We determine the pressure at which the volume per atom of GdBi2IO4 (P4/mmm) reaches 17.25 Å³ within 0.07 Å³, using PBEsol calculations in VASP 6.6.1. Runs are available at 0, 2, 4 and 6 GPa and at no intermediate values.

We start at 0 GPa and obtain 18.24 Å³.

Physical reasoning sets the next step: pressure lowers the volume per atom. As the value is too high, the search continues at 4 GPa and obtains 17.29 Å³.

Agreement with the target of 17.25 Å³ is within the tolerance, which concludes the search after two runs.